Finding the biaxial strain in the (010) plane that gives ZnCd2C3N6 (C2/m) the band gap we want

This example shows how to search for the biaxial strain in the (010) plane that brings the band gap of ZnCd2C3N6 (C2/m) to 2.075 eV, within 0.010 eV. Each run is a PBEsol calculation in the unnamed plane-wave code. Runs are possible at -1, 0, +1 and +2 %, and at no other settings in between or beyond these.

Starting at 0 %, we obtain 2.170 eV.

The value is too high, but with only one run we do not yet know which direction to take. A second run at -1 % gives 2.194 eV.

That step took us away from the target, so the next run is at +2 %, on the other side. This gives 1.987 eV.

A linear estimate from the last two runs points to about +0.7 %. The nearest setting we can use is +1 %, and it gives 2.081 eV.

That is close enough to the target of 2.075 eV, and we can stop.